Question: which of 8 crystals of three elements has a band gap of 3.059 eV, within 0.100 eV? The band gap is calculated with PBE+D3 in CP2K 2026.2, one candidate at a time.

Candidates and their known mean atomic mass:

```
candidate                  mean atomic mass (u)
GeSnF8 (C2/m)                              34.3
In2SbAs (P3m1)                            106.6
AlGaBi2 (P-4m2)                           128.7
Al3InN4 (Pm-3m)                            31.5
CsRbCl2 (R-3m)                             72.3
AlInBi2 (R3m)                             139.9
CsPbI3 (cubic perovskite)                 144.2
SiGeSn2 (P-4m2)                            84.5
```

For crystals of three elements, a higher mean atomic mass mostly goes with a smaller band gap. We use this to pick the next candidate.

The search begins with In2SbAs, whose band gap is 0.000 eV.

Since the result is too low, the next candidate has a lower mean atomic mass. This is GeSnF8, with 34.3 u. Its result: 3.043 eV.

GeSnF8 reaches the target with 3.043 eV.